**Crystals that contain arsenic: selection of a candidate by minimum direct gap**

Calculations with r2SCAN+rVV10, performed in VASP 6.6.1 for one candidate at a time, are used to find which of 11 crystals that contain arsenic has a minimum direct gap of 2.0 eV to within 0.1 eV. The geometries were taken from an earlier relaxation with PBE+D3(BJ).

For all candidates, the mean atomic mass is available in advance, as shown below.

\begin{tabular}{lrr}
\hline
candidate & structure & mean atomic mass (u) \\
\hline
As2O3 & P2\_1/c & 39.6 \\
As2Se3 & P2\_1/c & 77.4 \\
As2S3 & P2\_1/c & 49.2 \\
Bi2SbAsTe5Se & Pm & 133.2 \\
VAsO5 & Pmn2\_1 & 29.4 \\
TaAsF8 & Cmmm & 40.8 \\
CuBiAsCl & R3m & 95.7 \\
GeAsSe & Pnna & 75.5 \\
TaGaAs2Br2 & Pm & 93.4 \\
Al2AsPO8 & P222 & 24.0 \\
AuBiAsBr & R3m & 140.2 \\
\hline
\end{tabular}

Earlier results for crystals that contain arsenic show that those with a higher mean atomic mass mostly have a smaller minimum direct gap. This guides the choice of candidates. AuBiAsBr is calculated first. Its minimum direct gap is 1.1 eV. The value is below the target. A lower mean atomic mass is therefore sought, and CuBiAsCl (95.7 u) is calculated next, giving 0.9 eV. With CuBiAsCl, the result moves in the opposite direction to that suggested by the rule of thumb. The mean atomic mass is clearly not all that counts, and the search continues with the remaining candidates. As the result falls short of the target, the next candidate should have a lower mean atomic mass. As2S3, at 49.2 u, is chosen and yields 2.0 eV. It is thus the crystal that was sought, and the search ends here.